The formation energy of crystals that contain iodine: a targeted search

Calculations with PBE in GPAW 26.7.0 are used to identify which of 16 crystals that contain iodine has a formation energy of -1.0124 eV/atom, within 0.0600 eV/atom. The candidates are treated one at a time. The following table lists the mean nearest-neighbour distance of the candidates, taken from earlier calculations.

<table>
<tr><th>candidate</th><th>mean nearest-neighbour distance (Å)</th></tr>
<tr><td>Rb5ICl4 (P4/mmm)</td><td>3.391</td></tr>
<tr><td>Cs2SnPbICl5 (Pmmm)</td><td>3.062</td></tr>
<tr><td>RbSrIBr2 (P4/mmm)</td><td>3.293</td></tr>
<tr><td>Zr2Fe2AsI (R3m)</td><td>2.530</td></tr>
<tr><td>Cs2GeSnI6 (P4/m)</td><td>3.243</td></tr>
<tr><td>BaPbAsI (Pmm2)</td><td>3.057</td></tr>
<tr><td>Cs2Cu2I3Cl3 (Cm)</td><td>2.674</td></tr>
<tr><td>CsRbK2I2Br2 (I-4m2)</td><td>3.491</td></tr>
<tr><td>CaCdAsI (Pmm2)</td><td>2.780</td></tr>
<tr><td>Cs2HI (P4/mbm)</td><td>3.316</td></tr>
<tr><td>LiGaAsI (R3m)</td><td>2.579</td></tr>
<tr><td>LiI (rock salt)</td><td>3.010</td></tr>
<tr><td>TiHI (P6_3/mmc)</td><td>2.152</td></tr>
<tr><td>Cs2SnPbI5Cl (Pmmm)</td><td>3.336</td></tr>
<tr><td>Rb2InAuI6 (P4/mmm)</td><td>3.173</td></tr>
<tr><td>Ag2ICl (R-3m)</td><td>2.920</td></tr>
</table>

Within crystals that contain iodine, earlier results show a lower formation energy mostly accompanying a larger mean nearest-neighbour distance, which guides the selection.

The search begins with CaCdAsI, which gives -0.7733 eV/atom. This is too high, so a crystal with a larger mean nearest-neighbour distance is taken next: Ag2ICl, whose mean nearest-neighbour distance is 2.920 Å. It gives -0.3494 eV/atom. The result for Ag2ICl moved away from the target, contrary to the rule of thumb, so the mean nearest-neighbour distance is evidently not the only factor. The search continues. With the value too high, Cs2SnPbI5Cl is chosen next for its larger mean nearest-neighbour distance of 3.336 Å. Its result is -1.1480 eV/atom. A straight line through the last two results puts the target at a mean nearest-neighbour distance of about 3.265 Å. Cs2GeSnI6 comes nearest among those left, at 3.243 Å. It gives -1.0222 eV/atom. The result matches the target of -1.0124 eV/atom, so this is the crystal that was looked for.